Which of 12 crystals that contain sulfur has a density of 7.12 g/cm³, within 0.10 g/cm³? We calculate the density for one candidate at a time with LDA in SIESTA.

For all candidates, the mean atomic mass is known in advance:

```
candidate,structure,mean atomic mass (u)
PtMoS4,P2/m,70
CdHgSeS,P3m1,106
ZrTaTeS3,P3m1,83
Ga2SeS,R3m,63
NaHS,Pbcm,19
CaCuS2,P4/mmm,42
Ga3Se2S,Cm,67
ReMo2SeS5,Cm,69
ReMo3Te3S5,Pm,85
Mg2GaAuS4,I-42m,55
Cd5SeS4,I-4m2,77
GeS2,P4_2/nmc,46
```

Among crystals that contain sulfur, a higher mean atomic mass mostly goes with a higher density. Earlier results show this, and the search uses it.

Candidate 1 is NaHS, with a result of 2.02 g/cm³.

This is too low. So a crystal with a higher mean atomic mass is next: ReMo3Te3S5, with 85 u. It gives 7.16 g/cm³.

This is the crystal the search looked for.